The target is a density of 7.512 g/cm³ for WMo2Te2Se2S2 (P3m1), within 0.020 g/cm³, and the setting to find is the biaxial strain in the (0001) plane. The runs used r2SCAN+D3(BJ) in VASP 6.6.1. The setup allows runs at -3, -2, -1 and 0 % and at no other settings.

Run one, at -1 %: 7.381 g/cm³. The value so far is too low. Since stretching a crystal usually lowers its density, the next run was -2 %, which gave 7.505 g/cm³. That is within the tolerance of the target, so the search ends here.